**Looking through crystals of three elements for a given minimum direct gap**

We want a crystal with a minimum direct gap of 1.342 eV, give or take 0.050 eV, from a set of 8 crystals of three elements. Each candidate gets its own PBEsol+D3 calculation in GPAW. The geometries used here had been relaxed with LDA first.

The table below gives the mean atomic mass of each candidate, which is known beforehand.

| candidate | mean atomic mass (u) |
|---|---|
| Al2GaP3 (P3m1) | 36.10 |
| InAlN2 (P3m1) | 42.45 |
| Al4GaSb5 (Imm2) | 78.65 |
| CsTlCl3 (Fm-3m) | 88.73 |
| GaIn2P3 (I-4m2) | 65.38 |
| Al4GaP5 (Imm2) | 33.25 |
| Al2GaN3 (P6_3mc) | 27.62 |
| Al4GaAs5 (Imm2) | 55.23 |

Among crystals of three elements, a higher mean atomic mass has mostly gone with a smaller minimum direct gap in earlier results. That guides the choice here. First up is CsTlCl3, with a minimum direct gap of 1.138 eV. The result is too low. We move to Al4GaSb5, whose mean atomic mass is lower at 78.65 u, and get 1.167 eV. The value falls short, so we pick GaIn2P3, with a lower mean atomic mass of 65.38 u. Its result is 0.911 eV. The result for GaIn2P3 moved away from the target, against the rule of thumb. So the mean atomic mass is not all that counts. Since the result is too low, we turn to Al4GaAs5, which has a lower mean atomic mass (55.23 u). It gives 1.351 eV. This is the crystal we were looking for, so the search stops here.